Among 14 films with (010) faces, we look for an electron affinity of 4.7 eV, within 0.1 eV. The electron affinity of each candidate is calculated in turn, with r2SCAN in the unnamed code. Keep in mind that the structures were not relaxed with the same method: the relaxation was done with PBEsol. The table below lists the band gap of each candidate, taken from earlier calculations.

```
candidate          crystal structure              film  band gap (eV)
ZnBe2CdTe3Se(010)                 Cm             4.1 Å           3.10
AlGaIn2As4(010)                   Cm             6.2 Å           0.59
Ta2O5(010)                      Pmmn            19.5 Å           1.46
ScGe2SbTe5(010)                   Cm            11.9 Å           0.90
Si4Ge3SnC2(010)                   Cm             3.6 Å           1.04
Mg5Se2S3(010)                     Cm             8.2 Å           3.63
In4Te3O3(010)                     Cm             6.3 Å           0.97
Al3InAs4(010)                     Cm            10.2 Å           1.72
Ga5InP6(010)                      Cm             5.8 Å           0.58
AlBP2(010)                        Cm             6.6 Å           1.07
SiGe(010)                       C2/c  11.8 Å, H-capped           1.19
Ga3InSbAs3(010)                   Cm            10.4 Å           0.92
RbCuBr3(010)                    Pbcn            18.3 Å           0.49
ZrTiPb2O6(010)                  Amm2             8.0 Å           3.18
```

The search is guided by a trend seen in earlier results for films with (010) faces, where a larger band gap mostly goes with a smaller electron affinity.

The first candidate is Ta2O5(010), and its electron affinity comes out as 4.4 eV. That is too low, so we turn to a crystal with a smaller band gap: AlBP2(010), with 1.07 eV. It gives 4.3 eV. With AlBP2(010), the result moved away from the target although the band gap pointed the other way. We take this into account and go on. To bring the result up, we pick a crystal with a smaller band gap, namely Ga5InP6(010) at 0.58 eV. The calculation gives 5.1 eV. The linear estimate gives a band gap of about 0.82 eV. The nearest candidate left is ScGe2SbTe5(010), whose band gap is 0.90 eV, and its result is 3.9 eV. Fitting a straight line through the last two points, we aim for a band gap of about 0.69 eV. That leads us to AlGaIn2As4(010) (0.59 eV), which gives 4.7 eV. This result agrees with 4.7 eV within the tolerance, and the search ends with this crystal after five runs.